Picking one of the crystals of space group F-43m to match a density

The aim is to find, among 14 crystals of space group F-43m, one with a density of 3.130 g/cm³ (tolerance 0.300 g/cm³). Each candidate is calculated in turn with r2SCAN in VASP 6.6.1.

The table lists the candidates and their mean atomic mass, which is known in advance.

```
candidate   mean atomic mass (u)
MgAl4CdS8                     36
ZrHfCo4                       84
BaSrCaMoO6                    46
InCuAgAu                     121
TiTaCuRu                      98
MgIn2N2F2                     46
Ni2AuBi                      131
SiPb6O8                       93
CsRbIn2Cl6                    66
KNbCdWO6                      52
TiZnGaIr                      94
AlGa6InSb8                    96
BaSrTiSnO6                    49
GeSn14C                      109
```

The choice is guided by earlier results for crystals of space group F-43m, where a higher mean atomic mass mostly came with a higher density. Starting with ZrHfCo4, the density comes out as 10.611 g/cm³. Above target, so the next candidate has a lower mean atomic mass: MgAl4CdS8 at 36 u. It gives 3.105 g/cm³. MgAl4CdS8 is on target at 3.105 g/cm³. That took two runs.